Biaxial strain in the (100) plane required for a specified volume per atom in CeGa6Pd (P4/mmm)

Objective: find the biaxial strain in the (100) plane at which the volume per atom of CeGa6Pd (P4/mmm) reaches 17.90 Å³, within 0.03 Å³. Method: r2SCAN calculations in VASP 6.6.1. Runs are available only at the following settings: -3, -2, -1 and 0 %.

Starting at 0 %, the calculation gives 18.43 Å³. The current value is too high. Since stretching a crystal usually gives it more volume, the next run uses -1 %. It gives 18.27 Å³. The last two runs, joined by a straight line, give an estimate of about -3.3 %. The next run is at -3 %, the nearest setting available, and gives 17.91 Å³. This satisfies the tolerance, so no further runs are needed. Total: three runs.